**Search over biaxial strain in the (0001) plane for a chosen in-plane stress of TiFeBi2O6 (R-3)**

Goal: find the biaxial strain in the (0001) plane that brings the in-plane stress of TiFeBi2O6 (R-3) to 8.18 GPa, give or take 0.80 GPa. Method: PBEsol, code: VASP 6.6.1. Runs are possible only at -3, -1.5, +1.5 and +3 %.

Starting point: +1.5 %, which gives 4.08 GPa. The value so far is too low. Since more stretching needs more tensile stress, the next setting to try is +3 %, which gives 7.99 GPa. The result lies within the tolerance, and we stop the search at this point.